## Dependence of the lattice parameter a of Al2Mo (I4_1/amd) on the pressure

Calculations with SevenNet-l3i5, performed in SevenNet, are used to find the pressure at which Al2Mo (I4_1/amd) has a lattice parameter a of 3.895 Å, allowing a deviation of 0.005 Å. Calculations are available only at the settings 0, 2, 4 and 6 GPa.

At 0 GPa, the first calculation yields 3.932 Å.

It is established that pressure usually shortens the lattice parameters. Since the value so far is too high, the search moved to 2 GPa, where the calculation gave 3.904 Å.

The last run came closer but fell short, so the setting is moved further, to 6 GPa. This gives 3.854 Å.

The target is bracketed by the runs at 2 GPa and 6 GPa. A calculation at 4 GPa, in between, gives 3.878 Å.

No available setting meets the tolerance. The settings 2 GPa and 4 GPa are neighbours, and the target of 3.895 Å lies between their results, but neither result is close enough. The closer of the two is 2 GPa, with 3.904 Å. A straight line between the two results reaches the target at about 2.7 GPa.